**Determination of the biaxial strain in the (001) plane that yields a prescribed volume per atom in Ti2TaVSi4 (Pmm2)**

The aim is a volume per atom of 14.94 Å³ for Ti2TaVSi4 (Pmm2), with a tolerance of 0.01 Å³. The required biaxial strain in the (001) plane is located by a series of PBE calculations in VASP 6.6.1. The settings considered here are restricted to 0, +0.5, +1 and +1.5 %.

An initial run is made at +1.5 % and results in 15.01 Å³. It is known that stretching a crystal usually gives it more volume. With the current value too high, the calculation was therefore repeated at +0.5 %, which yielded 14.88 Å³. A straight line through the last two runs reaches the target at about +0.96 %. The nearest available setting, +1 %, gives 14.94 Å³. This lies within the tolerance, and the search was concluded after three runs.